# Selecting a crystal with a set bulk modulus from crystals that contain yttrium

Goal: a bulk modulus of 56 GPa, within 5 GPa, among 10 crystals that contain yttrium. One candidate per run, calculated with PET-OMat-S in UPET. Earlier calculations give the mean nearest-neighbour distance of each candidate:

| candidate | mean nearest-neighbour distance (Å) |
|---|---|
| YSc3GaN5 (Cm) | 2.20 |
| YSc3InN5 (Cmmm) | 2.27 |
| Y2Ru2SiGe (Pmn2_1) | 2.63 |
| YZr2Al3Ni3 (Ima2) | 2.58 |
| YGa2Ni2C (I4/mmm) | 2.20 |
| YSc2In2N5 (I4mm) | 2.28 |
| Y6ScAlN8 (C2/m) | 2.36 |
| CaY2Te2Se2 (P2/m) | 2.93 |
| CaY2TeSe3 (Pm) | 2.89 |
| Y3InN4 (P4/mmm) | 2.39 |

Among crystals that contain yttrium, earlier results show that a larger mean nearest-neighbour distance mostly goes with a lower bulk modulus. This guides the choice of candidates.

1. YSc2In2N5 comes first and gives 164 GPa.
2. Since the value is too high, the next candidate is CaY2TeSe3, whose mean nearest-neighbour distance is larger (2.89 Å). Result: 38 GPa.
3. Next, with a smaller mean nearest-neighbour distance: Y2Ru2SiGe (2.63 Å), giving 121 GPa.

After three runs, the search stops with no crystal found. The results and the guiding rule place the required mean nearest-neighbour distance between 2.63 Å and 2.89 Å. None of the remaining candidates lies there, and the nearest value obtained is 38 GPa, for CaY2TeSe3.